Finding the thickness of a film with (100) faces that gives LiSiNO (Pca2_1) the surface energy I want

To find the thickness of a film with (100) faces at which LiSiNO (Pca2_1) has a surface energy of 1.47 J/m² (within 0.01 J/m²), I ran a series of PBEsol calculations with Quantum ESPRESSO. Runs are only possible at 5.2, 7.8, 10.4 and 13 Å, so the answer has to come from one of those settings.

Starting at 13 Å, the calculation yields 1.68 J/m². The first run used the setting at the very end of the range, and its result was too high, so the search continued with the settings on the only side left, beginning with 7.8 Å. It gave 1.66 J/m².

The change was in the right direction, though not enough of it, so the next run continues to 5.2 Å. The result is 1.47 J/m². That falls within the tolerance, so no further runs are needed.

The table below lists every run from the steps above, in the order they were carried out.

<table>
<tr><th>thickness (Å)</th><th>surface energy (J/m²)</th></tr>
<tr><td>13</td><td>1.68</td></tr>
<tr><td>7.8</td><td>1.66</td></tr>
<tr><td>5.2</td><td>1.47</td></tr>
</table>